For Si2CSO (Cc), runs with PBE0@PBE in GPAW were used to locate the strain along [010] under uniaxial stress that gives a minimum direct gap of 4.71 eV ± 0.01 eV. Before the present calculations, each structure was relaxed with PBEsol. Results exist for the settings -2.4, -1.6, -0.8 and 0 % only. Intermediate settings were not computed.

At 0 %, the initial calculation yields 4.57 eV. A value that is too low at the outermost setting leaves only one direction open. This was the outcome of the first run, and the search continued with −1.6 %, which gave 4.71 eV. This is within the tolerance, and the search ends here.